Which of 11 crystals of space group P3m1 has a longitudinal speed of sound of 2.90 km/s, within 0.09 km/s? This is answered by calculating the longitudinal speed of sound of one candidate at a time, with PBEsol in VASP 6.6.1. The table below lists the mean nearest-neighbour distance of each candidate, taken from earlier calculations.

```
candidate     mean nearest-neighbour distance (Å)
MgZn2BeTe4                                  2.578
CoNiPd                                      2.469
Ta2WCN2                                     2.192
ZnBeTe2                                     2.487
AlIn5As3N3                                  2.294
Zn2CdHgSe2S2                                2.406
MgHgSe2                                     2.601
Hg2TeS                                      2.618
Ga3SbAsP                                    2.434
GaAlAs2                                     2.453
NaLi5As2                                    2.588
```

Within crystals of space group P3m1, previous results show an opposite trend between the two properties: as the mean nearest-neighbour distance increases, the longitudinal speed of sound mostly decreases. The next candidate is chosen with this in mind.

For the first candidate, ZnBeTe2, the calculation gives 4.14 km/s. Too high, so the next choice is Hg2TeS, whose mean nearest-neighbour distance is larger (2.618 Å). The result is 2.88 km/s. The search stops here, since this crystal is the one that was looked for.